Calculations with PBE in Quantum ESPRESSO 7.5 were used to establish at which biaxial strain in its plane the minimum direct gap of MgCdCl4 (single layer) comes to 3.98 eV, with a tolerance of 0.01 eV. Of all conceivable settings, runs are possible only at 0, +0.8, +1.6 and +3.2 %.

The first setting tested was 0 %, giving 4.14 eV. The first run was made at the extreme end of the available settings, and its result was too high. Only settings on one side therefore remain, and +1.6 % was taken next. It gave 4.07 eV. A straight line through the last two runs reaches the target at about +3.66 %. The nearest available setting, +3.2 %, gave 3.98 eV. The required value of 3.98 eV is reproduced within the tolerance. No further settings were tried.